This example searches 15 films with (110) faces for an ionisation energy of 5.036 eV, within 0.100 eV. Using VASP 6.6.1 with LDA, we calculate the candidates one by one. Before these calculations, the structures had been relaxed with another method, PBEsol. Earlier calculations already give the band gap of each candidate, as listed in the table below.

| candidate | crystal structure | film | band gap (eV) |
|---|---|---|---|
| InN(110) | zinc blende | 14.1 Å | 0.3 |
| SnPb4Se5(110) | I4/mmm | 12.1 Å | 0.6 |
| Li3ICl2(110) | I4/mmm | 13.7 Å | 4.5 |
| MgZnTe2(110) | – | 11 Å, Te at the surface | 2.0 |
| GeSnO4(110) | I4_1md | 4.6 Å | 2.0 |
| TiC(110) | zinc blende | 10.0 Å | 0.2 |
| Cu4SO(110) | P-43m | 6.4 Å | 0.6 |
| SiGe(110) | zinc blende | 13.7 Å, H-capped | 0.8 |
| GeSn(110) | zinc blende | 4.3 Å, H-capped | 1.4 |
| SrSe(110) | rock salt | 11.0 Å | 1.5 |
| LiGaS2(110) | Pna2_1 | 10.1 Å | 1.8 |
| ThSiO4(110) | – | 13 Å, O at the surface | 4.2 |
| Sc2InN3(110) | I4/mmm | 9.1 Å | 1.1 |
| HfGeTe4(110) | Cmc2_1 | 7.7 Å | 0.6 |
| GeSe2(110) | I-42d | 14.3 Å | 1.3 |

Since earlier results for films with (110) faces show that a larger band gap mostly goes with a higher ionisation energy, we can use the band gap to guide the choice. First we calculate TiC(110) and obtain 3.884 eV. Below the target: a larger band gap is needed, and GeSn(110), at 1.4 eV, gives 5.035 eV. With this result the search ends: this crystal is the one that was looked for.